Among 11 crystals that contain nitrogen, a crystal with a mean nearest-neighbour distance of 2.0784 Å within 0.0200 Å is sought. The candidates are calculated one after another with r2SCAN in VASP 6.6.1.

The mean atomic mass is already known for each candidate and is listed in the following table.

```
candidate          mean atomic mass (u)
Y4InN5 (R-3m)                        54
Ge3Sn3N8 (P-6)                       49
AlB3Sb2N2 (Cm)                       41
Nb5VN6 (P-6)                         50
B2AsN (R3m)                          28
W6P5N (P-62m)                       106
Mg3Al2N4 (C2/c)                      20
ZrHf2CN2 (Pm)                        81
In2SbN (R3m)                         91
TiTa2Nb3N6 (P3m1)                    64
WMoN2 (Cc)                           77
```

Earlier results for crystals that contain nitrogen show that those with a higher mean atomic mass mostly have a larger mean nearest-neighbour distance. This trend was used to guide the choice of candidates. A value of 1.8959 Å is found for the first candidate, Ge3Sn3N8. The result lies below the target. Accordingly, TiTa2Nb3N6, whose mean atomic mass of 64 u is higher, is calculated next and gives 2.2098 Å. A linear estimate from the two most recent results suggests a mean atomic mass of roughly 58 u. The closest candidate left is Y4InN5, at 54 u, which yields 2.4183 Å. The value for Y4InN5 does not follow the rule of thumb and lies further from the target. Other factors besides the mean atomic mass must therefore play a role, and the search goes on. To lower the result, a crystal with a lower mean atomic mass is selected: Nb5VN6 (50 u). Its calculation yields 2.0703 Å. This crystal meets the target within the tolerance and is thus the one being looked for.